## GeO2 (P3_221): determination of the biaxial strain in the (11-20) plane that yields a target volume per atom

This section describes a search for the biaxial strain in the (11-20) plane that brings the volume per atom of GeO2 (P3_221) to 14.380 Å³, with a tolerance of 0.020 Å³. All runs use PBE in VASP. Runs are restricted to the settings -0.75, 0, +0.75 and +1.5 %.

Starting at +1.5 %, the first result is 14.636 Å³.

Because stretching a crystal usually gives it more volume and the current value is too high, +0.75 % is chosen for the next run. It yields 14.502 Å³.

From a linear estimate based on the last two results, the target is expected near +0.07 %. The closest setting that can be used is 0 %, where 14.367 Å³ is obtained.

The target is thereby met within the tolerance, so no further runs are made.